**ZrHfVS6 (P3m1): mean nearest-neighbour distance against shear strain between [11-20] and [1-100]**

This search varies the shear strain between [11-20] and [1-100] for ZrHfVS6 (P3m1). The target is a mean nearest-neighbour distance of 2.445 Å, give or take 0.002 Å. The calculations use MACE-MPA-0+D3(BJ) in MACE 0.3.16. We can run at 0, +2.25, +4.5 and +6.75 %. No other settings are possible.

The search begins with a run at 0 %, which gives 2.487 Å. The first run sat at the edge of the available settings. Its value came out too high. All remaining candidates lie on one side, and +4.5 % is next. It yields 2.441 Å. The target lies between the results at 0 % and +4.5 %. The next run is at +2.25 %, between the two. It gives 2.446 Å. This is within the tolerance of the target, 2.445 Å. The search ends here, after three runs.